Tuning the strain normal to the plane of Ta3VO8 (P2/m) through the biaxial strain in the (001) plane

The aim of this part of the work was to locate the biaxial strain in the (001) plane for which the strain normal to the plane of Ta3VO8 (P2/m) equals 3.0 % within a tolerance of 0.3 %. The calculations were carried out with CHGNet 0.3.0 in the chgnet package. Since runs are possible only at -2, -1, +1 and +2 %, the answer is restricted to these values.

At -1 %, the initial run gives 1.5 %. It is known that a crystal that is stretched in a plane usually gets thinner across it. As the current result was too low, this pointed to -2 % as the next setting, and the run there gave 2.9 %. This is close enough to the target of 3.0 % to fall within the tolerance, which ended the search.